For TaNb2C3 (Immm) we set out to find the biaxial strain in the (001) plane at which its volume per atom reaches 11.429 Å³, within 0.009 Å³, by calculation with SevenNet-0 in SevenNet 0.13.0. Our runs are restricted to 0, +0.5, +1 and +1.5 %, which means any answer must come from among these points.

The first run, at 0 %, gave 11.374 Å³.

The value obtained so far was too low, and since stretching a crystal usually gives it more volume, the search moved to +0.5 %, which gave 11.434 Å³. This lies within the tolerance, so the search ended here after two runs.